# Search for a given maximum zone-centre phonon frequency without LO shift among crystals of space group P3m1

The search looked for a maximum zone-centre phonon frequency without LO shift of 829.82 cm⁻¹, within 20.00 cm⁻¹, among 16 crystals of space group P3m1. Each candidate was calculated in turn in UPET 0.3.1 at the PET-MAD-S 1.6 level. The mean nearest-neighbour distance of each candidate, known from earlier calculations, was as follows.

```
candidate    mean nearest-neighbour distance (Å)
MgCu3Se2S2                                  2.31
ZrSi3Ge2C2                                  2.12
Zn5HgTe4Se2                                 2.57
TiWN                                        2.09
AlGaIn4Sb6                                  2.74
GaB2P3                                      2.02
GaAuSe2                                     2.46
LuCuHgAs2                                   2.61
Mo3Si5C8                                    1.91
Sc4AlBN6                                    1.91
ScAl2BAs4                                   2.34
ZrNbCN                                      2.25
Ti3Al2RuN2                                  2.22
Mg2Cu4Se3S3                                 2.33
Al2Ga5Ge                                    2.55
Ge2Sn9C                                     2.63
```

The choice of candidates followed earlier results for crystals of space group P3m1, in which a larger mean nearest-neighbour distance mostly came with a lower maximum zone-centre phonon frequency without LO shift.

The search began with Zn5HgTe4Se2, which gave 227.08 cm⁻¹.

The result was too low, so a crystal with a smaller mean nearest-neighbour distance was taken next: GaB2P3, whose mean nearest-neighbour distance is 2.02 Å. It gave 757.85 cm⁻¹.

To raise the value, Mo3Si5C8 was calculated next, its mean nearest-neighbour distance being 1.91 Å and thus smaller. The result was 838.80 cm⁻¹.

With this result the crystal sought was found, and no further candidates were calculated.